For CoSi2 (fluorite) we ask which biaxial strain in the (001) plane gives a density of 5.140 g/cm³ within 0.005 g/cm³. The answer comes from a series of PBEsol calculations carried out in VASP 6.6.1. We can only run the calculation at the following settings: -3, -2, -1 and 0 %.

We start at 0 % and obtain 5.098 g/cm³. At this point the value is too low. Recall that stretching a crystal usually lowers its density. Following this, we move to −2 %, which gives 5.173 g/cm³. From the last two runs, a straight line suggests −1.1 %. We take the nearest available setting, −1 %, and obtain 5.137 g/cm³. This is close enough to 5.140 g/cm³, so the search is complete after three runs.